# Selecting from films that contain lead by electron affinity

Our target is an electron affinity of 4.982 eV, with a tolerance of 0.070 eV. The candidates are 11 films that contain lead. We compute their electron affinities one by one with rev-vdW-DF2 in VASP. The table lists the band gap of each candidate. These values come from earlier calculations.

| candidate | film | band gap (eV) |
|---|---|---|
| PbSnS2(110) | 8 Å, Sn at the surface | 1.135 |
| ZnPbS2(110) | 8 Å, Zn at the surface | 0.454 |
| Pb2BrCl3(001) | 9 Å, Br at the surface | 3.080 |
| GePbS2(110) | 8 Å, Ge at the surface | 0.795 |
| GePbTe2(11-20) | 8 Å, Pb at the surface | 0.493 |
| PbS(110) | 8 Å, Pb at the surface | 1.253 |
| Pb2Cl3F(001) | 9 Å, F at the surface | 3.819 |
| MgSn2PbS4(110) | 12 Å, Mg at the surface | 1.052 |
| GePb2Se3(110) | 13 Å, Ge at the surface | 0.502 |
| PbSe(110) | 13 Å, Pb at the surface | 0.826 |
| CdPb2Se3(110) | 13 Å, Cd at the surface | 0.195 |

We can use a trend found in earlier results for films that contain lead. In these crystals, the electron affinity is mostly smaller where the band gap is larger. That guides our choice.

We start with GePbS2(110). The calculation gives 4.709 eV.

That value is too low. A smaller band gap should help, so we try ZnPbS2(110) (0.454 eV). The result is 5.292 eV.

A straight line through the last two results puts the target at a band gap of about 0.635 eV. Of the remaining crystals, GePb2Se3(110) comes nearest, with 0.502 eV. It gives 4.935 eV.

The value matches the target within the tolerance. This crystal is the one sought, found after three runs.